GaCd2CuS4 (I-42m): finding the biaxial strain in the (100) plane that gives a chosen volume per atom

The task is to find the biaxial strain in the (100) plane that gives GaCd2CuS4 (I-42m) a volume per atom of 22.108 Å³, to within 0.030 Å³. The volume per atom is calculated with PBE in GPAW. Only the settings -3.6, -2.4, -1.2 and 0 % can be computed.

The first run, at 0 %, gives 22.502 Å³.
The current value is too high. Since stretching a crystal usually gives it more volume, the setting should move accordingly. The next run uses −2.4 %. Its value is 22.110 Å³.
This meets the target of 22.108 Å³ within the tolerance. The search stops after two runs.